At what share of Ge replaced by Hf does the formation energy of SiGe5N8 (R-3m) reach -1.55 eV/atom, within 0.06 eV/atom? Calculations with PBEsol in Quantum ESPRESSO 7.5 are used to answer this. The settings open to calculation are restricted to 0, 40, 60, 80 and 100 %.

A first run at 80 % gives -1.20 eV/atom.

The result lies above the target. To learn which way to go, a second calculation is made at 100 %, giving -1.52 eV/atom. The result meets the target within the tolerance, and the search stops here, after two runs.